To find which of 12 crystals of space group I-4m2 that contain nitrogen has a minimum direct gap of 3.63 eV within 0.08 eV, I calculated the candidates one by one using CP2K at the LDA level. Earlier calculations provide the following values of the mean nearest-neighbour distance for the candidates.

\begin{tabular}{lr}
\hline
candidate & mean nearest-neighbour distance (Å) \\
\hline
ScAl2N3 & 1.924 \\
AlGa2N3 & 1.908 \\
AlB2N3 & 1.632 \\
Ga2InN3 & 1.982 \\
Mg4SbNCl2 & 2.397 \\
B3PN2 & 1.659 \\
Sc2AlN3 & 1.993 \\
Sc2InN3 & 2.087 \\
AlIn2N3 & 2.024 \\
Al3P2N & 2.147 \\
AlGa4N5 & 1.920 \\
YSc2InN4 & 2.219 \\
\hline
\end{tabular}

Earlier results show a tendency among crystals of space group I-4m2 that contain nitrogen: a larger mean nearest-neighbour distance mostly goes with a smaller minimum direct gap. This served as a guide for the choice.

1. I began with Mg4SbNCl2, which gave 0.54 eV.
2. The value was too low. B3PN2 has a smaller mean nearest-neighbour distance (1.659 Å) and gave 1.56 eV.
3. This is too low, so I turned to a crystal with a smaller mean nearest-neighbour distance: AlB2N3, whose mean nearest-neighbour distance is 1.632 Å. It gave 3.59 eV.

That places the crystal within the tolerance, and the search among the candidates ended there.